# Search for the biaxial strain in the (0001) plane at which MoS2 (P6_3/mmc) reaches a set minimum direct gap

The question is at which biaxial strain in the (0001) plane the minimum direct gap of MoS2 (P6_3/mmc) reaches 1.497 eV, within 0.020 eV. I answer it with PBEsol calculations in Elk. I took the crystal structures from a previous relaxation with PBE+D3(BJ). The set of settings I can compute is fixed to -1, 0, +1 and +2 %, and no other setting can be checked.

Run 1 is at -1 %. It gives 1.819 eV.

0 % is my second choice: the first run sat at one end of the available settings and returned a value that was too high, so the remaining options all lie on one side. The run with 0 % gives 1.702 eV.

From a straight line through the last two results, I expect the target near +1.8 %. At +2 %, the nearest setting I can use, the result is 1.490 eV.

This is within the tolerance, so I stop here.

All runs described so far are summarized below in the order in which I carried them out.

```
strain (%)  minimum direct gap (eV)
-1                            1.819
0                             1.702
2                             1.490
```